At which thickness of a film with (0001) faces does MgSnO3 (R-3) attain a minimum direct gap of 3.183 eV, within 0.010 eV? PBE+D3(BJ) calculations in VASP address this. The structures used here come from relaxations with PBEsol. We considered exclusively the values 4.7, 9.4, 14.1 and 18.8 Å.

Initially, at 14.1 Å, the value is 3.071 eV. This is too low, and one run does not indicate the direction, so a second run at 18.8 Å follows. It gives 3.022 eV. Reversing direction, we run at 4.7 Å and obtain 3.266 eV. The target lies between the results at 4.7 Å and 14.1 Å, so 9.4 Å is tried next. It gives 3.187 eV. After four runs, 9.4 Å is found to give 3.187 eV, which meets the target of 3.183 eV.

The table below collects every run reported here, ordered as carried out.

| thickness (Å) | minimum direct gap (eV) |
|---|---|
| 14.1 | 3.071 |
| 18.8 | 3.022 |
| 4.7 | 3.266 |
| 9.4 | 3.187 |